This experiment searches 15 crystals of three elements for an effective hole mass of 0.41 mₑ, with a tolerance of 0.06 mₑ. The effective hole mass of each candidate is obtained separately with PBE in SIESTA. The band gap of each candidate is known from earlier calculations and is listed below.

```
candidate     structure  band gap (eV)
La2Se2S           P-6m2           1.15
Mg3Te2Se         P6_3mc           2.00
LiZnP      half-Heusler           1.43
Al3As2P           I-4m2           1.53
Zn3HgS4              Cm           1.25
Li3PSe4           I-42m           1.85
Li2SiO3          Cmc2_1           5.02
NbAlO4             Cmmm           1.32
Ga5As2P3            R3m           0.83
ScBN2             P-4m2           0.69
HfGeO4           I4_1md           1.60
ZnHgS2             P3m1           0.51
MnCdS2             R-3m           0.38
Sc2GaH9           P-3m1           1.97
ScBN2              P3m1           2.11
```

Among crystals of three elements, earlier calculations indicate that a larger band gap usually goes with a larger effective hole mass, and the search is guided accordingly.

The search starts with ScBN2 (P3m1), which gives 1.13 mₑ.

This is too high, so a crystal with a smaller band gap is taken next: La2Se2S, with 1.15 eV. It gives 0.41 mₑ.

The crystal sought has thus been found, and the search is complete.